**Screening crystals of space group C222 for a target longitudinal speed of sound**

The question was which of 16 crystals of space group C222 had a longitudinal speed of sound of 2.6 km/s, within 0.1 km/s. The longitudinal speed of sound was calculated for one candidate at a time with SevenNet-l3i5 in SevenNet.

The following table lists the mean nearest-neighbour distance of every candidate, as obtained in earlier calculations.

| candidate | mean nearest-neighbour distance (Å) |
|---|---|
| Zr2CoNi3Si4 | 2.3845 |
| GaInSb2 | 2.9122 |
| YCoNi3B | 2.2452 |
| NiAuSn8 | 2.7626 |
| ZrTi2NbO8 | 2.0052 |
| Ti3WO8 | 1.9599 |
| AlIn5Sb2As4 | 2.6465 |
| Hf3NbO8 | 2.0665 |
| CoNiSn8 | 2.7046 |
| CoCuSn8 | 2.7111 |
| Ti2NbVGe8 | 2.6156 |
| TiCr2Ge6 | 2.5793 |
| W2MoSi6 | 2.5623 |
| Al3SbAs2 | 2.5444 |
| NiPdSn8 | 2.7540 |
| Ta2NbSi6 | 2.5844 |

Among crystals of space group C222, a larger mean nearest-neighbour distance had mostly gone with a lower longitudinal speed of sound in earlier results. The choice was guided by this.

1. The first candidate was YCoNi3B, whose longitudinal speed of sound came out as 5.7 km/s.
2. Since the value exceeded the target, the next candidate was NiAuSn8, with a larger mean nearest-neighbour distance of 2.7626 Å. Its result was 2.7 km/s.

The crystal therefore met the requirement, and the search stopped here.